The aim was to find the strain along [110] under uniaxial stress that brings the transverse strain of GaInCu2S4 (I-4) to −0.25 %, within 0.05 %. I calculated it with PET-OMAD-S in UPET 0.3.1. I can only run the calculation at the following settings: -1.5, -0.75, +0.75 and +1.5 %.

My first run was at +1.5 %, and the result is −0.50 %. The current value is too low. From physics, a crystal that is stretched in one direction usually shrinks across it. The next setting is therefore −0.75 %, and there the value is 0.25 %. The linear estimate from the last two runs is about +0.75 %. I used +0.75 %, the nearest setting available, and it gives −0.25 %. With this result the search is finished, after three runs in total.